Which thickness of a film with (110) faces brings Al4Co3Ru (P4/mmm) to the wanted density of states near the Fermi level

You wanted to know at which thickness of a film with (110) faces Al4Co3Ru (P4/mmm) has a density of states near the Fermi level of 0.862 states/eV per atom, to within 0.040 states/eV per atom. I ran PBEsol in Quantum ESPRESSO 7.5 at several settings to find out. Runs are possible at 4.1, 6.1, 8.1 and 10.1 Å and at no setting in between.

Starting at 4.1 Å, the calculation gave 1.506 states/eV per atom.

After the first result came back too high at an end of the range, the search could only go one way. 8.1 Å was next in line and returned 0.857 states/eV per atom.

Since that falls inside the tolerance, no further runs were needed. In total it took two runs.